### Which of the crystals of four elements meets a target Debye temperature

Target: a Debye temperature of 296.8 K, within 20.0 K. Candidates: 10 crystals of four elements. Method: PET-MAD-S 1.6 in UPET 0.3.1, one calculation per candidate.

The mean atomic mass of each candidate is already known and is listed below.

\begin{tabular}{lr}
\hline
candidate & mean atomic mass (u) \\
\hline
Al5GaSb2As4 (Pmm2) & 62 \\
TiNb2MoN4 (P-6m2) & 48 \\
Ba2Na2CS (P-6m2) & 61 \\
CaCdBiF (P4/nmm) & 95 \\
Cd10TeSe8S (Cm) & 96 \\
VAlPb2O6 (Amm2) & 59 \\
Si3Ge5SnPb (P1) & 77 \\
Ti2VCN2 (P3m1) & 31 \\
ZrHfTi2N4 (R-3m) & 53 \\
Zr4Hf3C2N5 (I4mm) & 71 \\
\hline
\end{tabular}

For crystals of four elements, earlier data suggest the mean atomic mass and the Debye temperature mostly move in opposite directions: a higher mean atomic mass usually means a lower Debye temperature. This steers the search.

Candidate one is Al5GaSb2As4, and it gives 329.6 K. The result is above the target. Moving to a higher mean atomic mass, we try Zr4Hf3C2N5 (71 u), which gives 547.7 K. Contrary to the rule of thumb, Zr4Hf3C2N5 moved the result away from the target. Other factors besides mean atomic mass are at work, so the search continues. Because the result is too high, we move to a higher mean atomic mass and choose CaCdBiF (95 u). Its result is 200.8 K. Below target. Next is Si3Ge5SnPb, chosen for its lower mean atomic mass (77 u), and it gives 304.9 K. This crystal fits the target, and the search ends here.